Question: which strain along [11-20] under uniaxial stress gives AlPO4 (P3_121) a band gap of 8.29 eV, within 0.01 eV? It is answered by runs with PBE0@PBE in GPAW. The crystal structures were relaxed beforehand with another method, PBEsol. The setting must be one of -1.5, 0, +1.5 and +3 %, as no other runs are possible.

At +1.5 %, the first run gives 8.35 eV. Since the value is too high and a single run gives no direction, a second run follows at −1.5 %, with 8.42 eV. By a linear estimate from the last two runs, the target lies near +4.1 %. The closest setting available, +3 %, gives 8.29 eV. That result is close enough to the target of 8.29 eV, and the search stops after three runs.